### Finding the pressure that gives HfSe2 (CdI2 type) a target volume per atom

We search for the pressure that sets the volume per atom of HfSe2 (CdI2 type) to 22.34 Å³ within 0.07 Å³. Each run uses PBE+D3(BJ) in GPAW. Calculations are available only at 0, 1, 2, 3 and 4 GPa.

We begin with 3 GPa, which gives 22.58 Å³. The current result is too high. It is known that pressure lowers the volume per atom. This points to 4 GPa, which yields 22.21 Å³. No available setting meets the target. The neighbouring settings 3 GPa and 4 GPa bracket 22.34 Å³, but both miss the tolerance. 4 GPa comes closest and gives 22.21 Å³. A straight line between the two results crosses the target near 3.6 GPa.